For Cd3HgSe2S2 (Cm), the thickness of a film with (010) faces giving a band gap of 1.60 eV within 0.04 eV is located with PBE+D3 calculations in CP2K. All structures had been relaxed with PBE before the values were calculated. Runs are restricted to 4.3, 6.5, 8.6 and 10.8 Å, and no other settings can be used.

The first run, at 8.6 Å, gives 1.38 eV. Too low. A second run at 4.3 Å is needed to establish the direction and gives 2.08 eV. A run at 6.5 Å, between 4.3 Å and 8.6 Å where the target lies, yields 1.61 eV. This is within the tolerance, and the search ends.